The target is a density of 9.04 g/cm³, within 0.10 g/cm³. There are 9 crystals that contain tungsten to choose from. Candidates are calculated one by one, using rVV10 in the unnamed plane-wave code.

No calculation is needed for the mean atomic mass. It is known for every candidate, as listed.

```
candidate   structure  mean atomic mass (u)
WMoTe4           Cmm2                   132
W2Mo3Se7S3         Cm                    87
W4Te7Se            Pm                   142
Au8WSe6S         P3m1                   142
WMo3Te8          Imm2                   124
NbW3Se8         P-6m2                   106
WMoS4           P-6m2                    68
ReWS4           P-6m2                    83
HfWS4           P-6m2                    82
```

Earlier results cover crystals that contain tungsten. In them, the density is mostly higher where the mean atomic mass is higher. This helps decide which candidate to try. The first calculation is for WMoTe4. It gives a density of 8.07 g/cm³. That is too low. So the next crystal should have a higher mean atomic mass. The choice is W4Te7Se, with a mean atomic mass of 142 u. It gives 9.09 g/cm³. The search ends with W4Te7Se. Its value of 9.09 g/cm³ meets the target.